Which of 12 crystals of two elements has a density of states near the Fermi level of 0.08 states/eV per atom, within 0.02 states/eV per atom? Calculations with HSEsol in VASP 6.6.1 are run for one candidate at a time. For each candidate the mean atomic mass is known in advance, as listed below.

| candidate | structure | mean atomic mass (u) |
|---|---|---|
| TiAl3 | I4/mmm | 32 |
| PdTe | rock salt | 117 |
| Al3W | I4/mmm | 66 |
| NbAl3 | I4/mmm | 43 |
| NbPt | Pmma | 144 |
| NbPt | CsCl type | 144 |
| Cu3Sn | Fm-3m | 77 |
| PdTe | zinc blende | 117 |
| Pd3Sn | Fm-3m | 109 |
| Au3Sn | Fm-3m | 177 |
| TaAl3 | I4/mmm | 65 |
| PdTe | NiAs type | 117 |

The choice among candidates rests on a trend seen earlier for crystals of two elements. There, a higher density of states near the Fermi level mostly accompanies a higher mean atomic mass.

The first candidate is PdTe (rock salt). Its density of states near the Fermi level comes out as 0.47 states/eV per atom. Too high a value calls for a lower mean atomic mass. The candidate NbAl3, with 43 u, is calculated next and gives 0.07 states/eV per atom. This is the crystal that was looked for. No further candidate needs to be examined.